Calculations with mBJ in VASP were used to find which of 16 crystals that contain aluminium has an effective electron mass of 0.203 mₑ, within 0.020 mₑ. We calculated one candidate at a time. Before these calculations, the structures were relaxed with PBE, which is a different method. The following table reports, for each candidate, the minimum direct gap obtained in earlier calculations.

| candidate | structure | minimum direct gap (eV) |
|---|---|---|
| Al3InO6 | Cm | 5.120 |
| Y2ScAlO6 | P4/mmm | 3.509 |
| Lu2AlGa2N5 | I4mm | 2.011 |
| Al2Ga2SnO8 | C2/m | 4.522 |
| Al2Au2TeSe3 | C2 | 1.508 |
| Sc2Al2GaN5 | C2/m | 2.442 |
| Sc5AlN6 | R3 | 2.682 |
| ZrAl2PbO6 | I-42m | 3.312 |
| ScAlBi2O6 | P4/mmm | 1.905 |
| Al2GaInN4 | Pm | 2.575 |
| Al5AgSe8 | F-43m | 1.005 |
| AlGa2SbP2 | P3m1 | 0.477 |
| AlGa2AsP2 | P3m1 | 2.247 |
| Al5GaN6 | P31m | 4.769 |
| Al2AsP | R3m | 2.848 |
| AlGaBN3 | P3m1 | 4.082 |

In earlier results for crystals that contain aluminium, crystals whose minimum direct gap is larger mostly have a larger effective electron mass. We rely on this trend when selecting candidates.

We started with Al5AgSe8, which gave 0.164 mₑ.

With the result below the target, we turned to Al2Au2TeSe3, whose minimum direct gap of 1.508 eV is larger. It yielded 0.204 mₑ.

It is therefore the crystal that was looked for. The search required two runs.